Which of the crystals that contain selenium has the effective electron mass we are after?

Which of 10 crystals that contain selenium has an effective electron mass of 0.28 mₑ, within 0.01 mₑ? We calculate the effective electron mass with PBE in Elk 10.4.9, one candidate at a time. Earlier calculations give the minimum direct gap of each candidate, listed in the table below.

```
candidate      structure  minimum direct gap (eV)
Zn4TeSe3           P-43m                     0.96
NaLiSe      half-Heusler                     2.50
MgSe           rock salt                     2.40
ZnBeTeSe            P3m1                     1.30
MgZnSe2             P3m1                     1.55
BaSrSeO           P4/mmm                     1.74
Zn3CdSe2S2          P3m1                     0.70
CaSe           rock salt                     2.99
CdSe            wurtzite                     0.53
YAgSe2              P3m1                     1.01
```

To choose the next candidate, we use a trend seen in earlier results for crystals that contain selenium: those with a larger minimum direct gap mostly have a larger effective electron mass. First we calculate Zn4TeSe3 and obtain 0.08 mₑ. Since we are below the target, we move to a larger minimum direct gap and try MgSe, with a minimum direct gap of 2.40 eV. This gives 0.28 mₑ. MgSe meets the target with 0.28 mₑ, after two runs.